There are 12 crystals of space group Cm that contain carbon to choose from. We look for one with a mean nearest-neighbour distance of 2.009 Å, within 0.010 Å. The mean nearest-neighbour distance is calculated with LDA in VASP, one candidate at a time.

Each candidate comes with a known mean atomic mass. Here are the values.

| candidate | mean atomic mass (u) |
|---|---|
| Zr6HfCN6 | 58.7 |
| TaNb3C2N2 | 64.0 |
| Si3Ge2Sn3PbC3 | 69.1 |
| ZrHf5C3N3 | 88.5 |
| GeC7 | 19.6 |
| SnGeSiC | 57.9 |
| Si6GeC | 31.6 |
| Si7Ge8C | 49.4 |
| Si7Ge3SnC5 | 37.1 |
| Ta4NbMoC6 | 82.1 |
| SiSnPbC | 91.5 |
| Ti3Mo3C5 | 44.7 |

Among crystals of space group Cm that contain carbon, a higher mean atomic mass mostly goes with a larger mean nearest-neighbour distance. This is known from earlier results. It guides the choice of candidates.

1. We begin with Si3Ge2Sn3PbC3, which gives 2.124 Å.
2. The last result is too high. We therefore try SnGeSiC, whose mean atomic mass of 57.9 u is lower. This gives 2.119 Å.
3. We are above the target. Next is Ti3Mo3C5, with a lower mean atomic mass of 44.7 u. Its result is 2.043 Å.
4. By a straight line through the last two results, we need a mean atomic mass of about 38.8 u. Si7Ge3SnC5 has 37.1 u, the nearest value left. Its result is 2.013 Å.

This is the crystal we were looking for. The search stops here.